### The biaxial strain in the (0001) plane at which HfSe2 (CdI2 type) reaches a target minimum optical phonon frequency

The aim was to find the biaxial strain in the (0001) plane that brings the minimum optical phonon frequency of HfSe2 (CdI2 type) to 104.9 cm⁻¹, within 0.6 cm⁻¹. The calculations used LDA in GPAW. Only the settings -1.5, -1, -0.5 and 0 % can be computed.

We started at -0.5 % and obtained 95.0 cm⁻¹. The result fell short of the target. A second run at -1 % was needed to see which way to move, and it gave 99.6 cm⁻¹. Drawing a straight line through the last two results gives about -1.58 % for the target. The closest setting available, -1.5 %, gave 105.2 cm⁻¹. This lies within the tolerance of the target value. No further runs are needed.